Choosing the pressure for a wanted Fermi velocity of SnSbCl (P3m1)

Question: at which pressure does the Fermi velocity of SnSbCl (P3m1) reach 3.52 ×10⁵ m/s, within 0.03 ×10⁵ m/s? Calculations with rVV10 in VASP answer it. Runs are possible only at 0, 2, 4 and 6 GPa.

A first run at 0 GPa yields 3.14 ×10⁵ m/s. The opening run took the outermost setting and fell short of the target. This leaves a single direction open. Moving to 2 GPa gives 3.36 ×10⁵ m/s. The linear estimate from the last two runs is about 3.5 GPa, so the next run is at 4 GPa, the nearest setting: 3.54 ×10⁵ m/s. This meets the target of 3.52 ×10⁵ m/s within tolerance, and no further runs are needed.